To find which of 12 crystals of space group Imm2 that contain phosphorus has a band gap of 1.019 eV within 0.060 eV, I calculated the band gap for one candidate at a time with PBE in GPAW. The crystal structures were relaxed beforehand with PBEsol, not with the method used for these values. The mean atomic mass is already known for every candidate, as listed below.

| candidate | mean atomic mass (u) |
|---|---|
| In3SbAsP | 95 |
| Ga3BiAsP | 87 |
| Ga3As2P | 65 |
| Ga2InP3 | 58 |
| In5As2P3 | 82 |
| CsTlP2S6 | 59 |
| Al3BiAsP | 66 |
| Al2Ga3P5 | 42 |
| Ga2InAsP2 | 65 |
| In3BiAsP | 110 |
| Ga3Bi2P | 110 |
| Nb2AsP | 73 |

Earlier results for crystals of space group Imm2 that contain phosphorus show that those with a higher mean atomic mass mostly have a smaller band gap. That is a useful guide when choosing the next candidate.

Starting with CsTlP2S6, the result is 1.709 eV.

That is too high, so the next candidate should have a higher mean atomic mass: Ga3BiAsP, with 87 u. It gives 0.000 eV.

The linear estimate through the last two runs is a mean atomic mass near 70 u. The best match left is Nb2AsP, with 73 u, giving 0.000 eV.

To bring the value up, the next candidate needs a lower mean atomic mass. That is Ga3As2P, with 65 u, which gives 0.979 eV.

So this crystal is the one, found after four runs.